Among 8 crystals of four elements, one with a volume per atom of 22.97 Å³ (tolerance 0.70 Å³) is sought. Candidates are calculated one by one using PET-MAD-S 1.6 in UPET 0.3.1. For guidance, the mean atomic mass of each candidate is known and tabulated here.

| candidate | mean atomic mass (u) |
|---|---|
| SrAgSeF (P4/nmm) | 73 |
| Y6ScInN8 (C2/m) | 50 |
| Mg2Zn3HgTe6 (P3m1) | 101 |
| HfTi3CN3 (R3m) | 47 |
| NaLiMg2F6 (Amm2) | 19 |
| HfSi4Ge4C (R3m) | 59 |
| Al3In2Sb4N (R3m) | 81 |
| Cd3Hg2SeS4 (R3m) | 95 |

In earlier results for crystals of four elements, mean atomic masses and volumes per atom mostly moved in the same direction: a higher mean atomic mass, a larger volume per atom. This trend guides the selection here.

The first candidate is Al3In2Sb4N. Its volume per atom comes out as 27.43 Å³. Since the result is above target, HfSi4Ge4C is chosen for its lower mean atomic mass of 59 u. It gives 19.75 Å³. The last two results, joined by a straight line, point to a mean atomic mass of roughly 68 u. Next: SrAgSeF (73 u), result 20.32 Å³. Status after three runs: no crystal found. The results and the search rule place the mean atomic mass of the wanted crystal between 73 u and 81 u, and no remaining candidate has a mean atomic mass there. Closest so far: SrAgSeF, with 20.32 Å³.